Search among 10 crystals of three elements for an elastic constant C12 of 72 GPa, within 5 GPa. Each elastic constant C12 is calculated separately, with PET-MAD-S 1.6 in UPET.

We start from known values. Earlier calculations give the following mean nearest-neighbour distance for the candidates:

\begin{tabular}{lr}
\hline
candidate & mean nearest-neighbour distance (Å) \\
\hline
YPd3Ge (P4mm) & 2.5175 \\
Ta2Nb3N5 (P-6m2) & 2.2230 \\
MgZnSe2 (P-6m2) & 2.5213 \\
TiNbN2 (P4/nmm) & 2.1172 \\
Li8TiO6 (P6\_3cm) & 1.8941 \\
Sc3ZrN4 (Pm-3m) & 2.2556 \\
GeSn2Pb (R3m) & 2.7360 \\
LiBeSb (P6\_3/mmc) & 2.6160 \\
NbGaBr6 (R-3) & 2.6008 \\
Na4LiBr5 (I4/mmm) & 2.8714 \\
\hline
\end{tabular}

Earlier results for crystals of three elements show a trend. Those with a larger mean nearest-neighbour distance mostly have a lower elastic constant C12. This guides the choice.

1. The first candidate is MgZnSe2. Its elastic constant C12 comes out at 62 GPa.
2. The result is below the target. So the next pick is YPd3Ge, with a smaller mean nearest-neighbour distance of 2.5175 Å. It gives 69 GPa.

The tolerance is met, so this is the crystal we wanted.